To find which of 11 point defects in crystals that contain oxygen has a change in volume per atom within 0.20 % of 2.54 %, I calculated the candidates in turn with PBE, using SIESTA 5.4.2. From earlier calculations, the distance to the site's neighbours of each candidate is already known:

| candidate | crystal structure | defect | mean distance to neighbours (Å) |
|---|---|---|---|
| Re2MoO9 | Cmmm | N-doped, cell of 24 atoms | 1.872 |
| BaSrNb2O6 | P4/mmm | 8.33% N | 1.998 |
| ZrTiO4 | I-4m2 | Nb-doped, cell of 30 atoms | 2.016 |
| HfZn2O4 | spinel | Sc-doped, cell of 28 atoms | 2.005 |
| ZnCdW2O8 | P2 | 12.5% F | 2.318 |
| Ca4P2O | I4/mmm | N-doped, cell of 35 atoms | 2.270 |
| Cs3AlO3 | P2_1/c | P-doped, cell of 28 atoms | 2.503 |
| ReWO6 | P4/mmm | V-doped, cell of 32 atoms | 1.894 |
| SrTiO3 | P4/mmm | La-doped, +1% biaxial strain in the (001) plane, cell of 30 atoms | 2.760 |
| TiSiO4 | Cmmm | 12.5% F | 2.091 |
| BaZr2PbO6 | Pmm2 | 8.33% Cl | 2.548 |

From what we already know about point defects in crystals that contain oxygen, a larger change in volume per atom usually comes with a larger distance to the site's neighbours. That guided the next pick.

1. I began with N-doped Re2MoO9 and found a change in volume per atom of 0.57 %.
2. That was too low. I tried Nb-doped ZrTiO4 next, with a distance to the site's neighbours of 2.016 Å, which is larger, and found 1.46 %.
3. A straight line through the last two results puts the target at a distance to the site's neighbours of about 2.191 Å. Of the crystals left, N-doped Ca4P2O comes nearest (2.270 Å), and it gave 0.60 %.
4. With N-doped Ca4P2O I ended up further from the target, which the rule of thumb didn't predict. Other factors besides distance to the site's neighbours must matter. I kept going. As the last result was too low, the search moved to a larger distance to the site's neighbours and took P-doped Cs3AlO3 (2.503 Å), giving 5.60 %.
5. Joining the last two results with a straight line, I expected the target at a distance to the site's neighbours of roughly 2.360 Å. So I took ZnCdW2O8 with 12.5% F (2.318 Å) and got 2.42 %.

That makes this the crystal I was after, matching 2.54 % closely enough.